For SiGe (R-3m), the mean nearest-neighbour distance depends on the biaxial strain in the (0001) plane. The search seeks a mean nearest-neighbour distance of 2.384 Å, within 0.001 Å. The calculations use CP2K with PBEsol. Runs can be made at -1, -0.5, 0, +0.5 and +1 % only.

The search starts at 0 %. This gives 2.388 Å.

So far the value was too high. The search moved to −0.5 % because stretching a crystal usually moves its atoms apart. This run gave 2.384 Å.

The value is within the tolerance of the target, so the search stopped.